Searching over pressure for a target density in Al2Au (antifluorite)

Here we search for one setting. What pressure brings the density of Al2Au (antifluorite) to 7.799 g/cm³? We accept any result within 0.030 g/cm³. The runs use MACE with MACE-MPA-0. We can only run the calculation at a fixed set of settings. These are 0, 2.5, 5, 7.5 and 10 GPa.

Run one, at 0 GPa, gives 7.488 g/cm³. We are too low at the moment. Recall that pressure raises the density. This points us to 2.5 GPa, which gives 7.654 g/cm³. From a straight line through the last two results, we expect the target near 4.7 GPa. The nearest setting on offer is 5 GPa. There we get 7.803 g/cm³. The result lies within the tolerance. The search is over after three runs.